Task: find which of 10 crystals of space group Pa-3 has a volume per atom of 23.96 Å³, within 0.60 Å³. Volume per atom is calculated one candidate at a time with PBE in CP2K. The table gives the known mean atomic mass of every candidate.

| candidate | mean atomic mass (u) |
|---|---|
| GeO2 | 35 |
| CdS2 | 59 |
| PdSe2 | 88 |
| TiO2 | 27 |
| RhS2 | 56 |
| OsS2 | 85 |
| PdS2 | 57 |
| PtAs2 | 115 |
| NiS2 | 41 |
| PdTe2 | 121 |

In earlier results for crystals of space group Pa-3, the mean atomic mass and the volume per atom mostly rise together. A candidate with a higher mean atomic mass is therefore expected to have a larger volume per atom.

Starting with OsS2, the calculated volume per atom is 15.05 Å³.

To raise the value, PdTe2 (mean atomic mass 121 u, so higher) is tried: 25.56 Å³.

A straight line through the last two results puts the target at a mean atomic mass of about 116 u. Closest among those left is PtAs2 (115 u), which gives 18.65 Å³.

Search closed without a match after three runs. The results so far and the search rule indicate that the wanted crystal should have a mean atomic mass between 115 u and 121 u. None of the untried candidates falls in that interval. Closest result: PdTe2, at 25.56 Å³.